Which of the crystals of three elements has the wanted maximum zone-centre phonon frequency without LO shift

Using PET-MAD-S 1.6 in UPET, we calculate the maximum zone-centre phonon frequency without LO shift of 9 crystals of three elements one by one until one reaches 354.27 cm⁻¹, within 20.00 cm⁻¹.

The table below lists the volume per atom of each candidate, taken from earlier calculations.

```
candidate          volume per atom (Å³)
BeCuAs (P6_3/mmc)                  14.5
GaInS2 (I222)                      23.4
TaSnS2 (P6_3/mmc)                  21.1
Pd2NCl (P4_2)                      19.1
TiSO4 (Cmmm)                       10.0
CuAuGe2 (P-3m1)                    17.3
HfTa5C6 (P-3m1)                    11.3
LaRuC (P4/nmm)                     19.3
InAuSn2 (P4/mmm)                   23.6
```

For crystals of three elements, previous results suggest a simple guide: where the volume per atom is larger, the maximum zone-centre phonon frequency without LO shift is mostly lower. The candidates are picked with this in mind. We begin with TaSnS2. Its maximum zone-centre phonon frequency without LO shift comes out as 385.08 cm⁻¹. Since the result lies above the target, we turn to a crystal with a larger volume per atom. This is GaInS2, at 23.4 Å³, and it gives 359.99 cm⁻¹. The result for GaInS2, 359.99 cm⁻¹, meets the target. In total the search needed two runs.